Finding the pressure that gives HfSeS (P3m1) a chosen band gap

Suppose we need the band gap of HfSeS (P3m1) to be 1.23 eV, to within 0.01 eV. At which pressure does that happen? Calculations with G0W0@PBE in ABINIT can tell us. These calculations start from structures that had already been relaxed with PBE+D3(BJ). For this question, the allowed settings are 0, 0.5, 1 and 2 GPa. A run at any other setting is not possible.

At 0 GPa, the first run comes out at 1.27 eV. The first run already used a setting at the end of the range, and its value came out too high. That leaves only the settings on one side of it, so the next run uses 0.5 GPa. It gives 1.23 eV. Since this lies within the tolerance, no further runs are needed.